Finding the thickness of a film with (110) faces that gives CdS (zinc blende) the right minimum direct gap

The aim here is to find the thickness of a film with (110) faces at which the minimum direct gap of CdS (zinc blende) reaches 2.333 eV, within 0.020 eV. Calculations with HSE06@PBE in GPAW provide the answer. These calculations started from structures already relaxed with PBEsol. Runs are available at 6.2, 10.3, 14.4 and 18.6 Å and at no other settings.

A first calculation at 6.2 Å yields 2.670 eV. The search began at the edge of the range, where the result turned out too high. That narrowed the options to settings on one side only, and the following run, with 10.3 Å, gives 2.468 eV. That moved in the right direction without quite getting there, and a run further on at 14.4 Å gives 2.335 eV. With that, the target of 2.333 eV is met within the tolerance, and three runs turned out to be enough.